Searching among crystals that contain phosphorus for a given band gap

We search 13 crystals that contain phosphorus for a band gap of 0.347 eV, allowing a deviation of 0.070 eV. The calculations, one candidate at a time, use r2SCAN in VASP. The crystal structures used here had been relaxed beforehand with PBEsol. Below you find the mean atomic mass of each candidate, taken as known before the search starts.

```
candidate   structure  mean atomic mass (u)
AlGa4As3P2        R3m                  59.3
Na3P           I4/mmm                  25.0
Ca3P2O8          R-3m                  23.9
LiLaSnP2         Pmmm                  65.3
HgP2         P6_3/mmc                  87.5
Ga5Sb3AsP         R3m                  82.0
Ta2WMoP4         P3m1                  95.7
In2PBr         Pmn2_1                  85.1
NaSrP           P-62m                  47.2
Ga4SbAs2P3        R3m                  64.3
InP            I4/mcm                  72.9
NaLaMg4P4        P2/m                  38.3
B2PN              R3m                  16.7
```

The choice of candidates is guided by earlier results for crystals that contain phosphorus, in which a higher mean atomic mass mostly comes with a smaller band gap.

1. We start with Ca3P2O8, whose band gap comes out as 6.370 eV.
2. The result lies above the target. Following the rule of thumb, we pick a crystal whose mean atomic mass is higher, namely Ta2WMoP4 (95.7 u), and obtain 0.000 eV.
3. A straight line through the last two results puts the target at a mean atomic mass of about 91.8 u. Of the candidates left, HgP2 is closest, at 87.5 u. It gives 0.333 eV.

This crystal is therefore the one we were looking for, and the search ends here.